Out of 10 crystals of space group P-43m, which one has a mean nearest-neighbour distance of 2.783 Å (within 0.020 Å)? To find out, we calculated the mean nearest-neighbour distance for the candidates one after the other, using PBEsol+D3 in GPAW 26.7.0. The known mean atomic mass values of the candidates are these:

```
candidate    mean atomic mass (u)
Ga4BiP3                     72.60
Ga3InP4                     55.99
Mg3ZnSe4                    56.77
Mg3ZnS4                     33.32
Ga4AsP3                     55.84
AlGa3P4                     45.01
Ga4SbN3                     55.33
Li4Mg4Bi3As                 68.90
Ga3BN4                      34.50
Li4Mg4BiAs3                 46.56
```

Previous results for crystals of space group P-43m suggest that the mean atomic mass and the mean nearest-neighbour distance tend to rise together: a higher mean atomic mass mostly means a larger mean nearest-neighbour distance. We let this guide our choice. First we calculated Ga4SbN3: 2.108 Å. This is too low, so next we tried a crystal with a higher mean atomic mass: Li4Mg4Bi3As, whose mean atomic mass is 68.90 u. It gives 2.770 Å. So this is the crystal we were looking for.